### Finding the thickness of a film with (110) faces at which IrO2 (Pa-3) attains a target mean nearest-neighbour distance

To find the thickness of a film with (110) faces that gives IrO2 (Pa-3) a mean nearest-neighbour distance of 1.9141 Å within 0.0030 Å, I ran a series of MACE-MPA-0 calculations with MACE 0.3.16. I could run the calculations only at the following settings: 3.4, 5.2, 6.9 and 8.6 Å.

My first calculation was made at 8.6 Å and gave 1.9707 Å.

Since the first result, taken at the outermost setting, was too high, only one direction was left to explore. The next run used 6.9 Å and returned 1.9586 Å.

The change was in the right direction but too small. A run at 5.2 Å gave 1.9450 Å.

The last step went the right way but not far enough, so I continued to 3.4 Å, which gave 1.9160 Å.

This is within the tolerance, so the search ended there after four runs.

The complete sequence of runs is given below.

```
thickness (Å)  mean nearest-neighbour distance (Å)
8.6                                         1.9707
6.9                                         1.9586
5.2                                         1.9450
3.4                                         1.9160
```